This search seeks the pressure at which the lattice parameter a of ZrO2 (fluorite) equals 4.9964 Å within 0.0050 Å, computed with r2SCAN in VASP. Calculations are available only at 0, 4, 8, 12 and 16 GPa.

Starting at 4 GPa gives 5.0664 Å. The result so far is too high. Given that pressure usually shortens the lattice parameters, 8 GPa is run next and yields 5.0425 Å. A straight line through the last two runs reaches the target at about 15.7 GPa. The nearest available setting, 16 GPa, gives 4.9987 Å. This satisfies the tolerance, and the search is complete after three runs.

The table below lists every run in chronological order.

```
pressure (GPa),a (Å)
4,5.0664
8,5.0425
16,4.9987
```